Which pressure gives MoSi2 (I4/mmm) the wanted lattice parameter a

At what pressure does the lattice parameter a of MoSi2 (I4/mmm) reach 3.190 Å, within 0.002 Å? Calculations with r2SCAN in VASP answer the question. Runs were possible at a fixed set of values, namely 0, 2.5, 5 and 7.5 GPa.

A first run at 0 GPa returns 3.204 Å. So far the value is too high. Physics tells us that pressure usually shortens the lattice parameters. That points the search toward 2.5 GPa. The run there gives 3.191 Å. That is within the tolerance, so the search ends here.